# Search for a given formation energy among crystals that contain rubidium

Among 14 crystals that contain rubidium, one with a formation energy of -2.54 eV/atom, within 0.10 eV/atom, was sought. Candidates were calculated one after another with MACE-MPA-0, using MACE 0.3.16. Earlier calculations had given the volume per atom for each candidate, listed in the table below.

```
candidate    structure  volume per atom (Å³)
RbAlSiO4          P6_3                 15.70
RbCaHfNbO6       F-43m                 13.80
CsRbAgSbCl6      F-43m                 31.94
Rb5AuSb2          R-3m                 41.47
RbScNiN2         P-4m2                 18.92
RbFe2As2        I4/mmm                 20.66
Rb3LiO2          Pn-3m                 23.97
RbPb2AsBr2       P-6m2                 35.30
Rb3KCd4Cl12      Im-3m                 29.56
RbPH2O4         P2_1/c                 14.20
RbNbO3            P4mm                 18.00
RbLaAu4O8          I-4                 15.12
RbScO2        P6_3/mmc                 16.94
RbScPBr            R3m                 28.41
```

Among crystals that contain rubidium, a larger volume per atom had mostly gone with a higher formation energy in earlier results. The choice was guided by this. First, RbCaHfNbO6 was taken, giving a formation energy of -2.97 eV/atom. A candidate with a larger volume per atom was needed because the result was too low. RbScO2, with 16.94 Å³, gave -2.54 eV/atom. With this result the crystal sought was found, and no further candidates were calculated.